## Tuning the strain normal to the plane of TiSiGe (Fdd2) by varying the biaxial strain in the (001) plane

The question is at which biaxial strain in the (001) plane the strain normal to the plane of TiSiGe (Fdd2) reaches 0.19 %, within 0.03 %. I answered it with PBEsol calculations in VASP. Calculations can only be done at -1.6, -0.8, +0.8 and +1.6 %.

The first run, at +1.6 %, gives −0.32 %. So far the value is too low. The next setting follows from the fact that a crystal that is stretched in a plane usually gets thinner across it, which points to −0.8 %. Its result is 0.17 %. With this result inside the tolerance, the search is complete after two runs.